Among 12 crystals that contain indium, I look for a minimum direct gap of 3.43 eV within 0.20 eV. Each candidate is calculated in turn with HSEsol in VASP. Before these calculations, I relaxed the crystal structures with a different method, PBEsol.

The following table lists the mean atomic mass of all candidates, which is known beforehand.

| candidate | structure | mean atomic mass (u) |
|---|---|---|
| Zn2GaIn3O8 | R-3m | 48.1 |
| ScInO3 | R32 | 41.6 |
| GaIn2As3 | I-4m2 | 87.4 |
| In3Sb2As | I-4m2 | 110.5 |
| In2AsP | R3m | 83.9 |
| Al2InN3 | P-3m1 | 35.1 |
| GaInO3 | P6_3/mmc | 46.5 |
| In6TeO12 | R-3 | 53.1 |
| GaIn3Sb4 | P-43m | 112.7 |
| ScInN2 | P-4m2 | 46.9 |
| Al2In5As6P | Imm2 | 79.2 |
| YScInN3 | I4mm | 48.5 |

In earlier results for crystals that contain indium, candidates with a higher mean atomic mass mostly showed a smaller minimum direct gap. I choose the next candidate accordingly.

The first candidate is Al2In5As6P, for which I obtain 1.01 eV. With the result below the target, I move to ScInO3, whose mean atomic mass of 41.6 u is lower. The calculation gives 4.67 eV. Following a straight line through the last two results, the target should lie near a mean atomic mass of 54.3 u. The closest remaining candidate, In6TeO12 at 53.1 u, gives 2.57 eV. The last two results, joined by a straight line, place the target at a mean atomic mass of roughly 48.4 u. I take YScInN3, whose mean atomic mass of 48.5 u is closest, and obtain 1.65 eV. The value for YScInN3 runs against the expected trend, so I cannot rely on the mean atomic mass alone. Since the value is too low, the next candidate should have a lower mean atomic mass. I take GaInO3 (46.5 u), which yields 3.39 eV. I therefore take this crystal as the one I was looking for, since its result meets the target within the tolerance. In total I made five runs.